Finding a crystal with a given band gap among crystals that contain indium

The task is to find, among 8 crystals that contain indium, one whose band gap equals 1.0 eV within 0.1 eV. Calculations with evGW0@r2SCAN in VASP 6.6.1 are done one candidate at a time. The structures used here come from an earlier relaxation with HSE06.

The table gives the mean atomic mass of each candidate. These values are known in advance.

```json
[
  {"candidate": "La2ScInO6 (C2/m)", "mean atomic mass (u)": 53.4},
  {"candidate": "Al3GaIn6P10 (C2)", "mean atomic mass (u)": 57.5},
  {"candidate": "Sc2InN3 (I4/mmm)", "mean atomic mass (u)": 41.1},
  {"candidate": "InB4Sb4P (I-4)", "mean atomic mass (u)": 67.6},
  {"candidate": "AgInTe2 (I-42d)", "mean atomic mass (u)": 119.5},
  {"candidate": "InAlN2 (P3m1)", "mean atomic mass (u)": 42.5},
  {"candidate": "Ga4InSb4P (I-4)", "mean atomic mass (u)": 91.2},
  {"candidate": "AlInAs2 (P3m1)", "mean atomic mass (u)": 72.9}
]
```

Earlier results suggest a rule that holds for crystals that contain indium. Where the mean atomic mass is higher, the band gap is mostly smaller. We follow this rule in choosing candidates. First, InAlN2 is calculated. Its band gap is 2.3 eV. This is too high. The next candidate should have a higher mean atomic mass. We take Al3GaIn6P10, with a mean atomic mass of 57.5 u. It gives 2.0 eV. Too high. We move to a higher mean atomic mass and select AlInAs2, with 72.9 u. There the value is 1.6 eV. On a linear estimate, the target corresponds to a mean atomic mass of about 96.0 u. The nearest remaining candidate is Ga4InSb4P, with a mean atomic mass of 91.2 u. It yields 1.0 eV. The search is complete after four runs. This is the crystal sought.